# Determination of the pressure at which HC2 (P2_1/c) attains a specified minimum optical phonon frequency

The pressure at which the minimum optical phonon frequency of HC2 (P2_1/c) reaches 44.5 cm⁻¹, within 1.0 cm⁻¹, is sought. It is determined by calculations with HSE06+D3(BJ) in the unnamed plane-wave code. Calculations are available only at the settings 0, 1, 2 and 3 GPa.

At 3 GPa, a value of 54.8 cm⁻¹ is obtained. The first run was made at an extreme of the available settings, and the value obtained was too high. Only the settings on one side therefore remain, and 2 GPa is taken next. It gives 49.7 cm⁻¹. On a straight line through the last two results the target lies near 1.0 GPa. This is approximated by 1 GPa, which gives 43.9 cm⁻¹. Agreement with the target within the tolerance is reached, and the search is closed, three runs having been made.